Calculations with rigid-ion Morse in LAMMPS 22 Jul 2025 were used to find at which biaxial strain in the (111) plane the mean nearest-neighbour distance of CaO (rock salt) came to 2.3872 Å, within 0.0010 Å. The runs were restricted to the following settings: -1.6, -0.8, 0, +0.8 and +1.6 %.

The search began at -0.8 %, where the calculation gave 2.3810 Å. The result up to this point was too low. Because stretching a crystal usually moves its atoms apart, the setting was changed to +0.8 %. This gave 2.3939 Å. A linear estimate from the last two runs gave about -0.03 %, and the calculation was therefore made at 0 %, the nearest setting, yielding 2.3874 Å. The result lay within the tolerance around the target of 2.3872 Å, so no further run was made.